### Search among crystals that contain bismuth for a given band gap

The question is which of 12 crystals that contain bismuth has a band gap of 2.6 eV, within 0.1 eV. I calculate the band gap with r2SCAN in VASP, one candidate at a time.

Known values of the mean atomic mass for all candidates:

| candidate | structure | mean atomic mass (u) |
|---|---|---|
| NiCuAgBi | F-43m | 110 |
| RbMgBi | P4/nmm | 106 |
| Bi2O3 | R-3c | 93 |
| Cs4Bi2AsCl3 | Cm | 113 |
| NaZr2BiO6 | R3 | 51 |
| MgInBi | P4/nmm | 116 |
| K3Ag3Bi2 | P-6m2 | 107 |
| YBi | CsCl type | 149 |
| CuBi | rock salt | 136 |
| Y2Cu3BiO6 | C2/m | 56 |
| KHf2BiO6 | I-42m | 70 |
| KHf2BiO6 | Pmm2 | 70 |

Earlier results for crystals that contain bismuth show that those with a higher mean atomic mass mostly have a smaller band gap. This relation guides the choice among the candidates.

The first candidate is MgInBi, with a band gap of 0.0 eV. The value lies below the target, which points to a lower mean atomic mass. The next candidate is KHf2BiO6 (Pmm2), with 70 u, and it yields 3.8 eV. Linear estimate from the last two results: a mean atomic mass of about 85 u. Nearest remaining candidate: Bi2O3, with 93 u. Result: 2.5 eV. That matches the target of 2.6 eV, and the search ends after three runs.